This search looks for the thickness of a film with (11-20) faces at which the density of states near the Fermi level of NbN (WC type) comes to 0.900 states/eV per atom, within 0.020 states/eV per atom, using PBE in Quantum ESPRESSO 7.5. We can run calculations only at 4.4, 5.9, 7.4 and 8.9 Å.

We start at 5.9 Å and obtain 0.614 states/eV per atom. This is too low, and one run does not show which way to move, so the second run goes to 7.4 Å. It gives 0.566 states/eV per atom. The result moves away from the target, so we reverse the direction and run at 4.4 Å, obtaining 0.906 states/eV per atom. The target of 0.900 states/eV per atom is met within the tolerance, so no further run is needed.